## Finding the biaxial strain in the (100) plane that gives Ni3Pd (Cmmm) a chosen Fermi velocity

In this search, the setting that changes is the biaxial strain in the (100) plane, and the goal is a Fermi velocity of 2.481 ×10⁵ m/s for Ni3Pd (Cmmm), within 0.008 ×10⁵ m/s. All runs use PBEsol in VASP 6.6.1. The calculations can only be carried out at a fixed set of settings, namely -3.6, -2.4, -1.2 and 0 %.

A first calculation at -1.2 % yields 2.430 ×10⁵ m/s.

Since the result lies below the target and one run says nothing about the trend, a second run follows at -3.6 %. The result is 2.495 ×10⁵ m/s.

The target lies between the results at -3.6 % and -1.2 %, so the next run is at -2.4 %, between the two. It gives 2.456 ×10⁵ m/s.

The target of 2.481 ×10⁵ m/s lies between the results for -3.6 % and -2.4 %, two neighbouring settings, but neither of them comes within the tolerance. The closer of the two is -3.6 %, with 2.495 ×10⁵ m/s. A straight line drawn between the two results would reach the target at about -3.2 %.